Which of these 9 films with (11-20) faces has an electron affinity of 3.0 eV, within 0.1 eV? We find out by calculating electron affinity for one candidate after another with LDA in CP2K. All structures had already been relaxed with PBE before these calculations.

Here is the band gap of each candidate, from earlier calculations:

\begin{tabular}{lrrr}
\hline
candidate & crystal structure & film & band gap (eV) \\
\hline
AlGaInN3(11-20) & P3m1 & 8.2 Å & 0.8 \\
Al2Ga3Sb3As2(11-20) & R3m & 4.3 Å & 1.3 \\
CdPbTeSe(11-20) & R3m & 6.5 Å & 1.5 \\
AlIn2AsP2(11-20) & P3m1 & 6.2 Å & 0.6 \\
Si3PbC4(11-20) & P3m1 & 8.1 Å & 0.3 \\
YSc2AlN4(11-20) & R3m & 6.4 Å & 1.2 \\
AlInBi2(11-20) & R-3m & 4.3 Å & 0.2 \\
YAlN2(11-20) & R3m & 3.4 Å & 1.3 \\
In5As4N(11-20) & R3m & 8.5 Å & 0.6 \\
\hline
\end{tabular}

For films with (11-20) faces, a larger band gap has mostly gone with a smaller electron affinity in earlier results, so that's a useful guide here.

1. We start with YAlN2(11-20), and its electron affinity comes out at 2.2 eV.
2. Too low. Next is AlGaInN3(11-20), whose band gap is smaller at 0.8 eV, and it gives 4.8 eV.
3. From a straight line through the last two results, the target sits at about 1.1 eV in band gap. Nearest of the remaining candidates is YSc2AlN4(11-20) (1.2 eV), which gives 2.6 eV.

Think of it as a window on band gap, from 0.8 eV up to 1.2 eV. The results so far, together with the rule behind the search, say the crystal for 3.0 eV belongs in there. No candidate we still have untried is inside the window. YSc2AlN4(11-20) is the closest, with 2.6 eV.